Using PBEsol in CP2K 2026.2, we looked for the pressure at which the lattice parameter a of NbPbNO2 (P4/mmm) comes to 4.0156 Å, allowing a deviation of 0.0040 Å. The available runs are restricted to 0, 3, 6 and 12 GPa, and intermediate settings were not computed.

Starting at 0 GPa, we obtain 4.0350 Å.

Given that pressure usually shortens the lattice parameters, a value that is too high points toward 3 GPa, and the run there gave 4.0150 Å. The result falls within the tolerance, so no further runs are needed. In total the search took two runs.